This page records a search for the pressure that gives ZrHf3O8 (Pmm2) a lattice parameter a of 3.5850 Å, within 0.0020 Å. All runs were made with MACE-MPA-0+D3(BJ) in MACE. No settings other than 0, 2, 4 and 6 GPa are accessible for the runs.

A starting run at 0 GPa yields 3.5891 Å. It is known that pressure usually shortens the lattice parameters. With the current value too high, the search was therefore moved to 2 GPa, which gave 3.5793 Å. The search ends without a setting inside the tolerance. Of the two neighbouring settings 0 GPa and 2 GPa, whose results enclose the target of 3.5850 Å, the closer one is 0 GPa, at 3.5891 Å. Linear interpolation between them places 3.5850 Å at about 0.8 GPa.